**Picking a crystal by density among crystals of four elements**

Here's a search through 11 crystals of four elements for a density of 6.02 g/cm³ (tolerance 0.20 g/cm³). Each density is a PBE calculation in VASP 6.6.1, done one candidate at a time.

The mean atomic mass is already known for every candidate:

| candidate | mean atomic mass (u) |
|---|---|
| KNaHCl (P4/nmm) | 24.6 |
| SiGeTe2S2 (P6/mmm) | 70.0 |
| CaMg3Si4O12 (C2) | 20.9 |
| Na3GeBH2 (P-62m) | 22.1 |
| LaZrO3F (P2/m) | 49.5 |
| CuGe3Sb2I (P4/mmm) | 93.1 |
| Rb2AlAuBr6 (Fm-3m) | 87.4 |
| ScAl2Sb2As (P-3m1) | 69.6 |
| Zn2BeS2O (P6/mmm) | 36.6 |
| SiGeTe2S2 (I4/mmm) | 70.0 |
| ScIn3SbP (P-6m2) | 90.4 |

Among crystals of four elements, the earlier data show mean atomic mass and density mostly rising together: a higher mean atomic mass usually means a higher density. The choice of candidates follows that.

The first calculation is for CaMg3Si4O12. It gives 3.08 g/cm³. Since the result is below the target, I picked a crystal with a higher mean atomic mass, SiGeTe2S2 (P6/mmm) with 70.0 u, and got 3.84 g/cm³. Too low means going to a higher mean atomic mass. For CuGe3Sb2I (mean atomic mass 93.1 u) the result is 5.89 g/cm³. This one meets the target of 6.02 g/cm³, so the search ends here after three runs.